Locating a desired minimum direct gap among crystals of space group Amm2

The question here is which of 15 crystals of space group Amm2 has a minimum direct gap of 1.38 eV, within 0.10 eV. I calculated the minimum direct gap for one candidate at a time with PBEsol in Quantum ESPRESSO. The volume per atom of each candidate is known from earlier calculations and is listed in the following table.

```
candidate     volume per atom (Å³)
ZrHfSi2O8                   11.230
Zr2HfTiO8                   10.728
BaCaHf2O6                   13.882
TlSn2SbO6                   13.784
AlGaB2N4                     8.215
MgZnCd2Se4                  26.104
SrCaTi2O6                   11.666
KZr2AlO6                    18.005
Li8SiGeO8                    9.270
Li2BrCl                     19.482
SrTi2SnO6                   12.127
SrHf2PbSe6                  26.364
Al3InP4                     21.550
Ba2HfTiO6                   13.611
Cd2Pb2TeSeS2                30.682
```

The choice was guided by earlier results for crystals of space group Amm2, in which a larger volume per atom mostly came with a smaller minimum direct gap.

I began with SrTi2SnO6, which gave 1.93 eV. To bring the value down, I chose BaCaHf2O6, whose volume per atom is larger at 13.882 Å³. Its result was 3.95 eV. Against expectation, BaCaHf2O6 moved the value away from the target, and the volume per atom is therefore not the whole story. With the result too high, a larger volume per atom was called for, and SrHf2PbSe6 (26.364 Å³) came next, giving 0.50 eV. From the last two results, a linear estimate pointed to a volume per atom of about 23.180 Å³. Among the remaining candidates, Al3InP4 was closest, with 21.550 Å³, and its result was 1.37 eV. That places the crystal within the tolerance, and the search among the candidates ended there.